On the biaxial strain in the (001) plane required for a given density of Ti2SiGeO8 (Imm2)

I searched for the biaxial strain in the (001) plane that gives Ti2SiGeO8 (Imm2) a density of 4.89 g/cm³, accepting a deviation of 0.01 g/cm³. All runs used r2SCAN with GPAW. Calculations can only be run at the following settings: -3, -2, -1 and 0 %.

At -1 %, the calculation gives 4.77 g/cm³. Because stretching a crystal usually lowers its density, and the current value is too low, the appropriate next step is -3 %. The run there gives 4.90 g/cm³. That is close enough to the target of 4.89 g/cm³, and the search concludes after two runs. If one interpolates between the runs, a value of exactly 4.89 g/cm³ corresponds to about -2.85 %.